The task is to find the biaxial strain in the (0001) plane at which the Young's modulus of B2SbP (R3m) reaches 237 GPa, within 1 GPa. This is determined by calculations with PBEsol in Quantum ESPRESSO 7.5. Settings other than 0, +1, +2 and +3 % cannot be run.

At 0 %, the calculated value is 256 GPa. Starting from an end setting gave a result that is too high. The search therefore proceeds in the one direction left open, to +2 %, where the result is 237 GPa. The deviation from the target is within the tolerance, which ends the search.